**Finding the right biaxial strain in the (001) plane for a chosen in-plane stress in HfTi3Si4 (Pmmm)**

At which biaxial strain in the (001) plane does the in-plane stress of HfTi3Si4 (Pmmm) reach -2.1 GPa, give or take 0.2 GPa? Calculations with PET-MAD-S 1.6 in UPET can answer that. Only -1, -0.5, +0.5 and +1 % are available as settings for the runs.

A first calculation at +0.5 % yields 0.9 GPa.

The value so far is too high. Since more stretching needs more tensile stress, the next setting to try is -1 %, which gives -2.1 GPa.

So -1 % is the answer, giving -2.1 GPa against a target of -2.1 GPa. It took two runs in all.